Among 12 crystals of space group P6_3/mmc that contain silver, we look for one with a mean nearest-neighbour distance of 2.96 Å within 0.04 Å. PBEsol calculations in VASP 6.6.1 handle one candidate after the other.

We already know the mean atomic mass of every candidate, as the following table shows.

```
candidate  mean atomic mass (u)
MgAgBO3                      32
Li3Ag                        32
YAgO2                        57
AgPb3                       182
AgSnB                        79
EuAgSb                      127
MgAg2                        80
ScAgO2                       46
InAg2                       110
Li2AgP                       38
AgF                          63
Mg3Ag                        45
```

The search draws on a trend from earlier results: crystals of space group P6_3/mmc that contain silver with a higher mean atomic mass mostly have a larger mean nearest-neighbour distance.

We start with ScAgO2, whose mean nearest-neighbour distance comes out as 2.06 Å. To raise the value, the next candidate is EuAgSb, with a higher mean atomic mass of 127 u. It gives 2.93 Å. This crystal meets the target, and the search ends.